We want to find the share of N replaced by P at which the volume per atom of WN2 (P-6m2) reaches 9.949 Å³, within 0.300 Å³. To answer this, we run PBEsol calculations in the unnamed code. For this question, results are available only for 0, 25, 50, 75 and 100 %.

We start with 100 % and obtain 16.163 Å³. Too high at the first, end-of-range setting. That leaves settings on one side only. The next, 75 %, gives 14.296 Å³. By a linear estimate through the last two runs, the target lies near 17 %. The run at 25 %, the nearest available setting, gives 10.881 Å³. A linear estimate from the last two runs points to about 11 %. The nearest setting we can use is 0 %, and it gives 9.415 Å³. The search ends without a matching setting. The settings 0 % and 25 % are neighbours, and the target of 9.949 Å³ lies between their results, but neither result falls within the tolerance. The closer of the two is 0 %, with 9.415 Å³. A straight line between the two results would reach the target at about 9 %.